Screening films that contain bromine by minimum direct gap

The task: find, among 14 films that contain bromine, a crystal whose minimum direct gap is 3.821 eV, within 0.100 eV. Each candidate gets its own PBE calculation in Quantum ESPRESSO. Earlier calculations give the mean nearest-neighbour distance of each candidate:

```json
[
  {"candidate": "Rb2BrCl(110)", "crystal structure": "P4/mmm", "film": "5.8 Å", "mean nearest-neighbour distance (Å)": 3.398},
  {"candidate": "TlBr(001)", "crystal structure": "rock salt", "film": "6.8 Å", "mean nearest-neighbour distance (Å)": 3.128},
  {"candidate": "Cd3Br2F4(111)", "crystal structure": "–", "film": "10 Å, Br at the surface", "mean nearest-neighbour distance (Å)": 2.462},
  {"candidate": "SrCaBr4(11-20)", "crystal structure": "R-3m", "film": "7.8 Å", "mean nearest-neighbour distance (Å)": 3.044},
  {"candidate": "K2PtBr6(111)", "crystal structure": "Fm-3m", "film": "12.2 Å", "mean nearest-neighbour distance (Å)": 2.735},
  {"candidate": "Cs2BrCl(010)", "crystal structure": "C2/m", "film": "5.1 Å", "mean nearest-neighbour distance (Å)": 3.358},
  {"candidate": "BaBrCl(100)", "crystal structure": "P4/nmm", "film": "7.4 Å", "mean nearest-neighbour distance (Å)": 3.096},
  {"candidate": "Ag2IBr(100)", "crystal structure": "P4/nmm", "film": "6.4 Å", "mean nearest-neighbour distance (Å)": 2.626},
  {"candidate": "SrBiBrO2(100)", "crystal structure": "Cmcm", "film": "5.9 Å", "mean nearest-neighbour distance (Å)": 2.419},
  {"candidate": "ZnCdBrN(11-20)", "crystal structure": "R3m", "film": "3.5 Å", "mean nearest-neighbour distance (Å)": 2.182},
  {"candidate": "WSBr(001)", "crystal structure": "F-43m", "film": "15.1 Å", "mean nearest-neighbour distance (Å)": 2.492},
  {"candidate": "PbSbBrO2(100)", "crystal structure": "I4mm", "film": "7.9 Å", "mean nearest-neighbour distance (Å)": 2.342},
  {"candidate": "Na5Br4Cl(100)", "crystal structure": "I4/mmm", "film": "6.3 Å", "mean nearest-neighbour distance (Å)": 2.911},
  {"candidate": "Si4Br(111)", "crystal structure": "–", "film": "13 Å, H-capped, Br at the surface", "mean nearest-neighbour distance (Å)": 2.316}
]
```

Earlier results on films that contain bromine point to a trend: where the mean nearest-neighbour distance is larger, the minimum direct gap is mostly larger. This trend guides the choice.

Our first choice, Ag2IBr(100), yields 0.513 eV.

Too low. A larger mean nearest-neighbour distance should help, so we try Rb2BrCl(110) (3.398 Å) and get 3.881 eV.

That value matches the target, 3.821 eV, and the search ends after two runs.